Finding the thickness of a film with (010) faces that gives SrW2O6 (C2/m) a chosen mean nearest-neighbour distance

We want the thickness of a film with (010) faces that brings the mean nearest-neighbour distance of SrW2O6 (C2/m) to 1.939 Å, to within 0.003 Å. Calculations with r2SCAN+rVV10 in the unnamed plane-wave code are used to find it. The available settings are 4.4, 8.8, 13.2 and 17.6 Å. Calculations at any other setting cannot be requested.

Our first setting is 13.2 Å. The result is 1.931 Å. The value is too low. With only one run we cannot tell the direction, so we try 8.8 Å next and get 1.915 Å.

That moved us away from the target. We turn around and try 17.6 Å, which gives 1.939 Å. Since this is close enough to 1.939 Å, within the tolerance, no further runs are needed. The search took three runs in total.